This page records a search among 11 crystals that contain lanthanum for an elastic constant C11 of 232.85 GPa (tolerance 7.00 GPa). Each candidate was calculated individually with MACE-MPA-0 as implemented in MACE 0.3.16. The following table lists the mean nearest-neighbour distance of each candidate, taken from earlier calculations.

```
candidate           mean nearest-neighbour distance (Å)
RbLaHf2O6 (P4/mmm)                                2.228
KLaGeO4 (P4/nmm)                                  2.126
LaYGa2O6 (P4/mmm)                                 2.096
RbLaBi (I4/mmm)                                   3.557
LaAs (rock salt)                                  3.102
LaTi2CuO6 (P4/mmm)                                2.097
La3PrCl4O4 (I4mm)                                 2.633
La6LuYO12 (R-3)                                   2.311
LaScRu2O6 (R3)                                    2.103
LaTiSO6 (P312)                                    1.833
La2FeBiO6 (R-3)                                   2.151
```

The selection is guided by earlier results for crystals that contain lanthanum: in these, a larger mean nearest-neighbour distance mostly goes with a lower elastic constant C11.

Starting with La2FeBiO6, the result is 190.53 GPa. The value lies below the target. LaYGa2O6, whose mean nearest-neighbour distance is smaller at 2.096 Å, is therefore calculated next and gives 305.87 GPa. As the result exceeds the target, the search moves to a larger mean nearest-neighbour distance. The next candidate, KLaGeO4 (2.126 Å), yields 180.78 GPa. As the result falls short of the target, the search moves to a smaller mean nearest-neighbour distance. The next candidate, LaTi2CuO6 (2.097 Å), yields 332.41 GPa. The next candidate is LaScRu2O6, selected for its larger mean nearest-neighbour distance of 2.103 Å, since the previous value was too high. Its result is 233.87 GPa. This crystal meets the target within the tolerance and is the one sought.